The aim here is to find at which pressure the lattice parameter a of Nb2W2Se7S (P3m1) comes to 3.2837 Å, within 0.0040 Å. I answer this with PBE+D3(BJ) calculations in VASP 6.6.1. Calculations can be carried out only at the following settings: 0, 2, 4 and 8 GPa.

The first run, at 0 GPa, gave 3.3292 Å. It is known that pressure usually shortens the lattice parameters. As my value so far was too high, I moved to 2 GPa, where the calculation gave 3.3049 Å. The last two runs, joined by a straight line, point to about 3.7 GPa. At 4 GPa, the closest available setting, I obtained 3.2837 Å. With this value inside the tolerance, I stopped the search after three runs in total.